## Strain along [010] under uniaxial stress required for a target minimum direct gap in ZnGeN2 (Pna2_1)

The task is to find the strain along [010] under uniaxial stress at which the minimum direct gap of ZnGeN2 (Pna2_1) reaches 1.71 eV, within 0.01 eV. This is determined by calculations with PBE in VASP. Only the settings -1.5, 0, +1.5 and +3 % can be run.

The search starts at +1.5 %, with a result of 1.62 eV. As the value is too low and one run gives no direction, a second calculation is performed at -1.5 %, with the result 1.71 eV. This meets the target of 1.71 eV within the tolerance, and the search stops here.